# Screening crystals that contain yttrium for a target band gap

Which of 10 crystals that contain yttrium has a band gap of 5.055 eV, within 0.200 eV? Calculations in VASP with TPSS answer this, one candidate after another. The table below lists the mean atomic mass of each candidate. These values are already known.

<table>
<tr><th>candidate</th><th>mean atomic mass (u)</th></tr>
<tr><td>LuYSi2O7 (C2)</td><td>39.28</td></tr>
<tr><td>YNbO4 (P2_1)</td><td>40.97</td></tr>
<tr><td>Y5InN6 (P2/m)</td><td>53.62</td></tr>
<tr><td>Y2Si2O7 (C2/m)</td><td>31.45</td></tr>
<tr><td>KYO2 (R-3m)</td><td>40.00</td></tr>
<tr><td>KYMgN2 (P-4m2)</td><td>36.06</td></tr>
<tr><td>Y4P2Se3 (P-6m2)</td><td>72.72</td></tr>
<tr><td>Y3Ni13B2 (P6/mmm)</td><td>58.41</td></tr>
<tr><td>YGa6 (Pm-3m)</td><td>72.46</td></tr>
<tr><td>YMn6Sn6 (P6/mmm)</td><td>86.98</td></tr>
</table>

Among crystals that contain yttrium, a higher mean atomic mass mostly goes with a smaller band gap. Earlier results show this. We use it to choose the next candidate.

YMn6Sn6 is the first candidate. It gives a band gap of 0.000 eV. Since the result is too low, the next candidate has a lower mean atomic mass. It is YNbO4, whose mean atomic mass is 40.97 u. The calculation gives 2.480 eV. This result is too low. A crystal with a lower mean atomic mass is tried next. That is Y2Si2O7, with a mean atomic mass of 31.45 u. It gives 5.142 eV. Y2Si2O7 gives 5.142 eV, which is close enough to 5.055 eV. The search took three runs.